Using SevenNet-l3i5+D3(BJ) in SevenNet, the formation energy is calculated for candidates from 10 crystals that contain zinc in turn until one lies within 0.080 eV/atom of -2.541 eV/atom. Each candidate's mean atomic mass is known beforehand and is given in the table below.

| candidate | mean atomic mass (u) |
|---|---|
| Mg4ZnO5 (Immm) | 24 |
| MgZn2O3 (Imm2) | 34 |
| MgZn4CdO6 (Cm) | 41 |
| Zn2PCl (P3m1) | 49 |
| ZnGeO3 (R3c) | 37 |
| Zn2BeF6 (C222) | 28 |
| Zn2AlIn3O8 (R-3m) | 45 |
| MgZn3CdO5 (R3m) | 41 |
| MgZnO2 (Cm) | 30 |
| ZnHgS2 (R3m) | 83 |

Earlier results for crystals that contain zinc show that those with a higher mean atomic mass mostly have a higher formation energy. This guides the choice of the next candidate.

Starting with Zn2PCl, the result is -0.437 eV/atom. Since the value is above the target, a crystal with a lower mean atomic mass is chosen next. This is Mg4ZnO5 (24 u), which gives -2.547 eV/atom. This crystal meets the target, which ends the search.